Search over biaxial strain in the (001) plane for a wanted mean nearest-neighbour distance of Si4SnC5 (Imm2)

Runs with PET-OMAD-S in UPET were made to find the biaxial strain in the (001) plane at which Si4SnC5 (Imm2) had a mean nearest-neighbour distance of 1.870 Å, within 0.002 Å. The set of settings at which runs could be made was restricted to -4.5, -3, -1.5 and 0 %.

Starting at 0 %, the calculated value was 1.907 Å. At this point the result was too high. It is known that stretching a crystal usually moves its atoms apart. The search therefore moved to −1.5 %, which gave 1.895 Å. From the last two runs, a linear estimate placed the target near −4.6 %. The nearest available setting, −4.5 %, gave 1.871 Å. This met the tolerance, and no further runs were needed. In total, three runs were made.